Our target is a mean nearest-neighbour distance of 1.4262 Å for NaHO (Cmcm), within 0.0004 Å. We vary the strain along [010] under uniaxial stress and calculate each setting with PBE in VASP 6.6.1. At present the workflow accepts just the settings -4.5, -3, -1.5 and 0 %.

We begin with a run at −3 %, which gives 1.4203 Å. The last run leaves the value too low. It is known that stretching a crystal usually moves its atoms apart. Accordingly, the next run takes −1.5 %, giving 1.4234 Å. A straight line through the last two runs reaches the target at about −0.1 %. The nearest available setting is 0 %, and it gives 1.4259 Å. The value is close enough to 1.4262 Å, so no further runs follow.